The question here is at which biaxial strain in the (0001) plane the mean nearest-neighbour distance of B2O3 (R-3c) reaches 1.3690 Å, within 0.0007 Å, and we answer it with r2SCAN+rVV10 calculations in VASP 6.6.1. Only the settings 0, +1, +2 and +3 % are available for runs, so the search is limited to these.

Starting from +2 %, the result is 1.3746 Å.

Our current value is too high. Physics points the way here: stretching a crystal usually moves its atoms apart. Following that, we moved to +1 % and obtained 1.3712 Å.

A straight line through the last two runs reaches the target at about +0.4 %. The nearest available setting is 0 %, and it gives 1.3676 Å.

The target of 1.3690 Å lies between the results for 0 % and +1 %, two neighbouring settings, and neither is close enough to count. The search therefore ends with 0 % as the closest setting, at 1.3676 Å. Linear interpolation between the two results suggests the target would be reached at about +0.4 %.

Below, each run mentioned in the text appears once, in the same order as it was made.

```
strain (%),mean nearest-neighbour distance (Å)
2,1.3746
1,1.3712
0,1.3676
```